The question was which of 10 crystals that contain zinc had an effective electron mass of 0.43 mₑ, within 0.01 mₑ. The effective electron mass was calculated for one candidate at a time with PBE in CP2K. Before these calculations, the structures had been relaxed using PBEsol. Before the search, the minimum direct gap of every candidate was available from earlier work, and these values were tabulated as follows.

| candidate | structure | minimum direct gap (eV) |
|---|---|---|
| Zn5SnS6 | P3m1 | 0.768 |
| Zn2In2CdO6 | R3m | 0.422 |
| Mg2Zn3SeS4 | R3m | 1.816 |
| Zn6Te5Se | P3m1 | 0.731 |
| MgZn5S6 | R3 | 2.353 |
| Cs3ZnCl5 | I4/mcm | 4.486 |
| Zn5SeS4 | R3m | 1.631 |
| MgZn3Se4 | Pm | 1.508 |
| ZnSiO3 | R32 | 3.645 |
| Zn4SiGeO8 | I-4 | 2.487 |

The choice was guided by earlier results for crystals that contain zinc, in which a larger minimum direct gap mostly went with a larger effective electron mass.

The search began with Zn2In2CdO6, which gave 0.12 mₑ.

Since the result was too low, the next candidate was chosen with a larger minimum direct gap. This was MgZn5S6 (2.353 eV), which gave 0.19 mₑ.

The result was too low. A candidate with a larger minimum direct gap was therefore chosen, ZnSiO3 at 3.645 eV, and it gave 0.32 mₑ.

The value fell short of the target, and Cs3ZnCl5, whose minimum direct gap of 4.486 eV was larger, was calculated next. It gave 0.43 mₑ.

This crystal met the target within the tolerance, which concluded the search after four runs.